**Locating a chosen maximum lasting d-shell moment within crystals of space group R3**

Among 8 crystals of space group R3, I searched for one whose maximum lasting d-shell moment equals 3.8 μB to within 0.1 μB, using PBEsol+DMFT calculations in w2dynamics 1.1.5 on the bands of Quantum ESPRESSO 7.5, one candidate at a time. Before these calculations, I relaxed all structures with r2SCAN. The DMFT results are for the paramagnetic state at 600 K.

The table below gives the maximum instantaneous d-shell moment of every candidate, taken from earlier calculations.

| candidate | max. instantaneous moment of a d shell (μB) |
|---|---|
| PdPt3Te3Se5 | 0.770 |
| Co3PdSi3Ge | 1.336 |
| Mg2TiSnO6 | 1.155 |
| Hf2ZnCuO6 | 0.971 |
| VIn3O6 | 2.142 |
| Ti2FeNiO6 | 3.834 |
| Co3IrSi4 | 1.323 |
| ZnCuSi2O6 | 0.966 |

Among crystals of space group R3, a larger maximum instantaneous d-shell moment has mostly gone with a larger maximum lasting d-shell moment in earlier results, and I chose candidates accordingly.

For the first candidate, Co3PdSi3Ge, the calculation gives 0.1 μB. To raise the result, I turned to Ti2FeNiO6, which has a larger maximum instantaneous d-shell moment of 3.834 μB. Its result is 3.8 μB. With this result, the crystal meets the target value 3.8 μB, and no further candidates were needed.